Finding the biaxial strain in the (001) plane that gives SiGe5N8 (I-4) a chosen band gap

We searched for the biaxial strain in the (001) plane that gave SiGe5N8 (I-4) a band gap of 3.71 eV, within 0.04 eV. The calculations used HSE06@PBE in GPAW 26.7.0. We did not relax the structures here. That had been done earlier with PBE. We could run the calculations at -3, -1.5, 0, +1.5 and +3 % and at no other settings.

At 0 %, the first run gave 3.41 eV. This was too low. With one run only, the direction was unknown. A run at +3 % gave 2.92 eV. We drew a straight line through the last two results. It hit the target near -1.8 %. We ran the closest setting, -1.5 %, and got 3.59 eV. The linear estimate from the last two runs was about -2.3 %. The nearest setting we could use was -3 %. There the value was 3.73 eV. With 3.73 eV at -3 %, the target was met. In total we made four runs.

The table below lists all runs in the order they were made.

| strain (%) | band gap (eV) |
|---|---|
| 0 | 3.41 |
| 3 | 2.92 |
| -1.5 | 3.59 |
| -3 | 3.73 |